The electronic permittivity of 9 crystals of four elements is calculated one candidate at a time, with r2SCAN+D3(BJ) in the unnamed code, until one comes within 0.1 of 4.0. These calculations used structures relaxed in advance with r2SCAN. Earlier calculations give the following values of band gap for the candidates.

```json
[
  {"candidate": "Cs2BiSbO4", "structure": "C2", "band gap (eV)": 2.66},
  {"candidate": "Ag2BiSbO4", "structure": "C2", "band gap (eV)": 1.35},
  {"candidate": "Na2BiSbO4", "structure": "C2", "band gap (eV)": 1.53},
  {"candidate": "InGaZnO4", "structure": "R3m", "band gap (eV)": 1.77},
  {"candidate": "K2BiSbO4", "structure": "C2", "band gap (eV)": 2.09},
  {"candidate": "Li3Al2GaO6", "structure": "Cm", "band gap (eV)": 2.17},
  {"candidate": "Si3GeSn2N8", "structure": "Cc", "band gap (eV)": 2.47},
  {"candidate": "ScZnGaO4", "structure": "R3m", "band gap (eV)": 2.94},
  {"candidate": "ZnAlGaO4", "structure": "R3m", "band gap (eV)": 2.52}
]
```

For crystals of four elements, a larger band gap has in earlier results usually been accompanied by a lower electronic permittivity. The next candidate was selected accordingly. Ag2BiSbO4 is calculated first and gives 5.6. The result lies above the target, so Si3GeSn2N8, whose band gap is larger at 2.47 eV, is calculated next. It yields 4.7. Since the result is too high, ScZnGaO4 is chosen next for its larger band gap of 2.94 eV. Its calculated value is 4.0. This crystal is therefore the one sought.